# Tin vacancies in crystals that contain sulfur screened for a given defect formation energy

This search went through 11 tin vacancies in crystals that contain sulfur to find one with a defect formation energy of 3.1 eV, within 0.1 eV, with the defect formation energy obtained for each candidate in turn from PBEsol calculations in the unnamed plane-wave code. Before the search began, we collected the maximum shift of a host atom of each candidate from earlier calculations, as shown in the table.

| candidate | crystal structure | defect | max. shift of a host atom (Å) |
|---|---|---|---|
| Mg2SnS3 | Immm | Sn vacancy, cell of 29 atoms | 0.148 |
| CoCu2SnS4 | I-42m | Sn vacancy, cell of 31 atoms | 0.085 |
| SrSnS3 | Pnma | Sn vacancy, cell of 39 atoms | 0.944 |
| ZrPtSn2Se4S4 | – | Sn vacancy, sheet, cell of 35 atoms | 1.099 |
| GeSn4Te2S3 | Cm | Sn vacancy (site 3 of 4), cell of 29 atoms | 0.193 |
| Ge3Sn3Te5S | P1 | Sn vacancy (next to 6 Te), cell of 23 atoms | 0.408 |
| Sn4S5 | I4/m | Sn vacancy, cell of 35 atoms | 0.231 |
| TaSn2SeS5 | – | Sn vacancy, sheet, cell of 35 atoms | 0.515 |
| TiSnS4 | Imma | Sn vacancy, cell of 35 atoms | 0.962 |
| Sn3Pb3Se5S | P3m1 | Sn vacancy (site 2 of 3), cell of 35 atoms | 0.208 |
| SnS2 | – | Sn vacancy, sheet, cell of 35 atoms | 0.784 |

Among tin vacancies in crystals that contain sulfur, earlier results indicated that the defect formation energy was mostly higher where the maximum shift of a host atom was larger. The search was guided by this.

The first candidate was the Sn vacancy in Sn4S5, whose defect formation energy came out at 0.1 eV.

Because the last result was too low, the Sn vacancy in TiSnS4, with a larger maximum shift of a host atom of 0.962 Å, was calculated next and gave 3.7 eV.

A linear estimate from the last two results placed the target near a maximum shift of a host atom of 0.840 Å. The closest remaining candidate was the Sn vacancy in SnS2 (0.784 Å), which gave 4.0 eV.

Against expectation from the rule of thumb, the value for the Sn vacancy in SnS2 moved away from the target, so other factors besides maximum shift of a host atom played a part. The search was continued. Since the value was too high, the next candidate had a smaller maximum shift of a host atom. This was the Sn vacancy in TaSn2SeS5, with a maximum shift of a host atom of 0.515 Å, and it gave 3.2 eV.

This was the crystal we had been looking for, and the search ended there.